To find where the minimum direct gap of ZnCdTeSe (P3m1) equals 0.49 eV within 0.01 eV, we vary the biaxial strain in the (0001) plane and calculate each setting with HSE06 in PySCF. A relaxation with PBEsol provides the crystal structures used here. We compute this quantity only at -1, -0.5, 0, +0.5 and +1 %.

At 0 %, the calculation yields 0.47 eV. This is too low, and a single run does not show which way to go, so we add a second run at −1 %, which gives 0.42 eV. From a linear estimate, the target lies at about +0.40 %. The nearest setting we can use is +0.5 %, and it yields 0.49 eV. This result lies within the tolerance, and the search ends.